Search for a target substitution energy among nitrogen-doped crystals that contain oxygen

Using SevenNet-0+D3(BJ) in SevenNet, I went through 10 nitrogen-doped crystals that contain oxygen one at a time to find one with a substitution energy of 4.718 eV, allowing 0.060 eV.

The change in volume per atom of each candidate was already known from earlier calculations:

| candidate | crystal structure | defect | change in volume (%) |
|---|---|---|---|
| InGaZnO4 | R3m | N-doped, cell of 28 atoms | 0.45 |
| Ba2LaRuO6 | R-3 | N-doped, cell of 30 atoms | 0.08 |
| HgO | Pnma | N-doped, cell of 32 atoms | -1.77 |
| Ba3Sr3P4O16 | C2/m | N-doped, cell of 26 atoms | 1.20 |
| ZnCdSiO4 | I2_12_12_1 | N-doped, cell of 28 atoms | 0.08 |
| TiSi2O6 | C2 | N-doped, cell of 36 atoms | 0.61 |
| BiSbO4 | Cmmm | N-doped, cell of 24 atoms | -0.72 |
| ScAl3O6 | R3 | N-doped, cell of 40 atoms | 0.56 |
| MgZnO2 | Cm | N-doped, cell of 32 atoms | 0.47 |
| SrTiO3 | cubic perovskite | N-doped, cell of 40 atoms | 0.64 |

Among nitrogen-doped crystals that contain oxygen, earlier results showed change in volume per atom and substitution energy mostly rising together: a larger change in volume per atom usually meant a higher substitution energy. This guided the choice.

The first candidate was N-doped HgO, and its substitution energy came out as 3.274 eV. Too low, so I moved to a larger change in volume per atom and tried N-doped Ba2LaRuO6, whose change in volume per atom is 0.08 %. The result was 3.707 eV. The result was below the target, so the next candidate needed a larger change in volume per atom. I chose N-doped Ba3Sr3P4O16 (1.20 %), which gave 5.092 eV. Joining the last two results with a straight line gave about 0.90 % for the change in volume per atom needed. I picked N-doped SrTiO3 (0.64 %), the nearest one left, and got 4.759 eV. Since that was close enough to 4.718 eV, this crystal was the one sought.